This brief records a search among 16 crystals that contain sulfur for a volume per atom of 25.80 Å³ (tolerance 0.60 Å³). Each candidate is calculated in turn with CP2K at the LDA level.

The candidates and their mean atomic mass, which is already known, are given below.

\begin{tabular}{lr}
\hline
candidate & mean atomic mass (u) \\
\hline
Mg5Se2S3 (R3m) & 38 \\
SiSnS4 (P-4m2) & 46 \\
Na4SeSO8 (F222) & 24 \\
Hg4SeS3 (Pmm2) & 122 \\
Ga4TeSe2S (Cm) & 75 \\
ZnHgSeS (R3m) & 94 \\
Al2S3 (P-3m1) & 30 \\
GeSnSb4Te5S3 (Pm) & 101 \\
In4Se3S (Cm) & 91 \\
CuHgTeS (P3m1) & 106 \\
GeBiSbS4 (I-4m2) & 76 \\
Cd2SeS (C2) & 84 \\
Al2SeS (R3m) & 41 \\
ScNi6TeC2S (Pm) & 53 \\
Mg5TeS4 (R-3m) & 38 \\
HgSnS2 (P-4m2) & 96 \\
\hline
\end{tabular}

The selection is guided by a trend seen in earlier results for crystals that contain sulfur: those with a higher mean atomic mass tend to have a larger volume per atom.

Calculation begins with Na4SeSO8, which gives 12.61 Å³. The result is too low, so a crystal with a higher mean atomic mass is taken next: CuHgTeS, with a mean atomic mass of 106 u. It gives 24.20 Å³. Drawing a straight line through the last two points gives a mean atomic mass of approximately 117 u. Among the candidates not yet calculated, Hg4SeS3 (122 u) is nearest, and it gives 25.58 Å³. This crystal therefore meets the requirement, and the search concludes after three runs.